Which of 12 crystals that contain germanium has an effective electron mass of 0.265 mₑ, within 0.020 mₑ, is examined here with PBE in VASP 6.6.1, the effective electron mass being calculated for one candidate at a time. For each candidate, the band gap obtained in earlier calculations is given in the table below.

| candidate | band gap (eV) |
|---|---|
| HfGeSn2O8 (P2/m) | 1.24 |
| Rb2GeF6 (P-3m1) | 5.77 |
| ZrGeO4 (P-4m2) | 0.95 |
| Sc4GeO8 (C2/m) | 3.21 |
| SiGeSn2N4 (Pma2) | 0.83 |
| YInSiGeO7 (P1) | 3.10 |
| ZnGeO2 (Cmc2_1) | 1.30 |
| Ca2GeO4 (Pbam) | 2.65 |
| ZnGa2Cd2GeO8 (Cm) | 0.58 |
| ZnAg2GeS4 (I-42m) | 0.49 |
| Zr2HfGe3O9 (P-3m1) | 1.93 |
| Ge3C5 (P-43m) | 1.01 |

Earlier results indicate that, within crystals that contain germanium, the effective electron mass mostly rises with the band gap: those with a larger band gap have a larger effective electron mass. The search was directed on this basis.

A value of 0.118 mₑ is found for the first candidate, ZnAg2GeS4. The result lies below the target. Accordingly, Zr2HfGe3O9, whose band gap of 1.93 eV is larger, is calculated next and gives 0.579 mₑ. A straight line through the last two results places the target at a band gap of about 0.95 eV. Of the remaining candidates, ZrGeO4 comes nearest (0.95 eV) and gives 0.255 mₑ. This crystal is therefore the one that was sought, and the search was concluded after three runs.